We look for the pressure at which AlCuO2 (R-3m) has an elastic constant C13 of 116.9 GPa. A result within 1.0 GPa of this counts as a match. All runs use PBEsol in VASP. Before we look for an answer, keep in mind that calculations can only be run at a fixed set of settings, namely 0, 2, 4, 6 and 8 GPa.

The search starts at 4 GPa, where the result is 105.9 GPa. We are too low so far. A single run does not show which way to go, so a second run at 8 GPa is needed. It gives 117.3 GPa. That result lies within the tolerance, and we can stop here. The search took two runs. Interpolation between the calculated points puts the exact value of 116.9 GPa at about 7.86 GPa.